Goal: a density of 14.117 g/cm³ for Ta5NbSb2 (P-4m2), within 0.040 g/cm³, by choice of biaxial strain in the (001) plane. The runs are done with PET-OMAD-S in UPET 0.3.1. Only the settings -2, -1, 0, +1 and +2 % are available for runs.

We start at -2 % and obtain 14.733 g/cm³. So far the result is too high. We know that stretching a crystal usually lowers its density. This points to 0 % as the next setting, which gives 14.330 g/cm³. From the last two runs, a linear estimate gives roughly +1.1 %. The nearest setting is +1 %, with a result of 14.135 g/cm³. This meets the target of 14.117 g/cm³ within the tolerance, and the search stops.